I searched 12 crystals that contain nitrogen for an effective electron mass of 0.372 mₑ, with a tolerance of 0.010 mₑ, calculating one candidate at a time with LAK in VASP. For each candidate, the minimum direct gap is known from earlier calculations and is shown below.

| candidate | structure | minimum direct gap (eV) |
|---|---|---|
| ScInN2 | P4/mmm | 1.6 |
| Ca2AuN | Heusler | 0.8 |
| ZnGa2SnN4 | Pm | 0.8 |
| YSc2Al2N5 | R3m | 1.9 |
| Sc3AlN4 | P-43m | 3.0 |
| YSc2Ga2N5 | R3m | 2.0 |
| AlBAsN | R3m | 1.4 |
| InBN2 | P3m1 | 1.3 |
| ScAl2In3N6 | P31m | 1.9 |
| InAlN2 | P3m1 | 1.6 |
| Al2In3BN6 | P3m1 | 1.2 |
| YSc2In2N5 | R3m | 2.3 |

For crystals that contain nitrogen, earlier results show that those with a larger minimum direct gap mostly have a larger effective electron mass, so I used that to guide the choice.

First I calculated ScInN2 and got 0.146 mₑ.

To bring the value up, YSc2In2N5 is chosen for its larger minimum direct gap (2.3 eV). Result: 0.612 mₑ.

With the value too high, the next candidate is YSc2Al2N5, with a smaller minimum direct gap (1.9 eV). It yields 0.379 mₑ.

That matches 0.372 mₑ, so this is the crystal I was after, found in three runs.